**Tuning the minimum optical phonon frequency of Si (C2/m) by biaxial strain in the (010) plane**

At what biaxial strain in the (010) plane is the minimum optical phonon frequency of Si (C2/m) equal to 107.2 cm⁻¹, within 0.7 cm⁻¹? r2SCAN calculations in the unnamed plane-wave code give the answer. The search is limited to 0, +1.2, +2.4 and +3.6 %, as runs at other settings are not possible.

A run at +3.6 % yields 111.3 cm⁻¹. Starting at the extreme setting left a value that is too high. Every remaining setting lies on one side. The next run uses +1.2 % and gives 102.0 cm⁻¹.

A linear estimate from the last two runs puts the target near +2.5 %. The closest setting, +2.4 %, gives 107.0 cm⁻¹. This meets the target of 107.2 cm⁻¹ within the tolerance, and the search ends after three runs.